The question considered here is at which strain along [0001] under uniaxial stress the mean nearest-neighbour distance of PtSn (NiAs type) reaches 2.731 Å, to within 0.001 Å. It is answered by calculations with PET-MAD-S 1.6 in UPET. Only the settings -1.5, -1, -0.5 and 0 % are accessible to calculation.

The first run, at -0.5 %, gives 2.738 Å. The next run uses -1.5 % and gives 2.724 Å. This setting was chosen because the value so far was too high, and stretching a crystal usually moves its atoms apart. A straight line through the last two runs reaches the target at about -1.00 %. The nearest available setting is -1 %, which gives 2.731 Å. This value lies within the tolerance, so no further runs are needed.